Finding a crystal with a chosen volume per atom among crystals of space group Pm-3m

Using PBEsol in the unnamed code, we calculate the volume per atom of 12 crystals of space group Pm-3m one after the other until one of them comes within 0.70 Å³ of 30.14 Å³.

We start from the known mean atomic mass of each candidate, listed here.

```
candidate  mean atomic mass (u)
Mn3SnN                    59.51
Be3BiSb                   71.56
Hf                       178.49
Ru                       101.07
Cu                        63.55
Mn3GeN                    50.29
Al                        26.98
Mn3GaN                    49.71
B                         10.81
Lu                       174.97
Mn3SiN                    41.38
Mg                        24.30
```

To choose among the candidates, we relied on a trend seen in earlier results for crystals of space group Pm-3m: a higher mean atomic mass mostly comes with a larger volume per atom.

The search begins with Mn3SnN. Its volume per atom is 11.12 Å³. The last result falls short, so we go to Lu, where the mean atomic mass is higher (174.97 u). The calculation gives 30.58 Å³. This is the crystal we were looking for, so the search ends here.